Which of the crystals of space group P-6m2 has the wanted volume per atom

Which of 9 crystals of space group P-6m2 has a volume per atom of 21.15 Å³, within 0.40 Å³? The volume per atom is calculated with rev-vdW-DF2 in VASP, one candidate at a time.

The table lists the mean atomic mass of each candidate, which is already known.

```
candidate,mean atomic mass (u)
RuAsBr,85
Ga3B3P2N4,30
BeSiN2,16
NbIN,78
VCoTe4,103
PtMoSe4,101
Mo3SnTe8,119
NbPI,84
Ge3SnCl8,52
```

Guiding the choice here is a trend from earlier results for crystals of space group P-6m2, in which a higher mean atomic mass mostly comes with a larger volume per atom.

1. NbIN is the first candidate. Its volume per atom is 19.72 Å³.
2. Since the result is too low, RuAsBr is chosen for its higher mean atomic mass (85 u). It gives 20.52 Å³.
3. PtMoSe4 follows, as its mean atomic mass of 101 u is higher and the last result was too low. The result is 20.93 Å³.

With the target of 21.15 Å³ met within the tolerance, this crystal is the one that was looked for.